The task is to find, among 12 sheets that contain molybdenum, one with an ionisation energy within 0.1 eV of 5.3 eV. Each candidate requires a separate PBE+D3(BJ) calculation in the unnamed code.

Known mean nearest-neighbour distance of the candidates (earlier calculations):

```
candidate           form  mean nearest-neighbour distance (Å)
WMo2S6      single layer                                2.405
WMoS4       single layer                                2.405
W2MoS6      single layer                                2.406
WMoO4           3 layers                                2.030
W4MoS10     single layer                                2.408
NbReMoS6    single layer                                2.402
WMoSe2S2        5 layers                                2.444
MoSeS       single layer                                2.442
WMoSe4          3 layers                                2.530
CdMoTeO6        2 layers                                1.874
Re2WMo2S10  single layer                                2.383
MoTeSe          4 layers                                2.597
```

In earlier results for sheets that contain molybdenum, the ionisation energy mostly falls as the mean nearest-neighbour distance rises: a larger mean nearest-neighbour distance goes with a lower ionisation energy. The candidates are chosen accordingly. Calculation begins with WMo2S6, which gives 5.8 eV. The result exceeds the target. The next candidate has a larger mean nearest-neighbour distance: WMoSe4 (2.530 Å), giving 4.9 eV. A linear estimate gives about 2.474 Å for the mean nearest-neighbour distance required. Among the candidates not yet calculated, WMoSe2S2 is closest at 2.444 Å. Its result is 5.0 eV. The result falls short of the target. The next candidate has a smaller mean nearest-neighbour distance: W4MoS10 (2.408 Å), giving 5.7 eV. Too high. Next: MoSeS, with a larger mean nearest-neighbour distance (2.442 Å). Result: 5.5 eV. The closest result, 5.5 eV, belongs to MoSeS. According to the results and the rule that guided the search, the wanted crystal should have a mean nearest-neighbour distance of at least 2.442 Å and at most 2.444 Å. Since no untried candidate lies in this range, the search ends here, after five runs.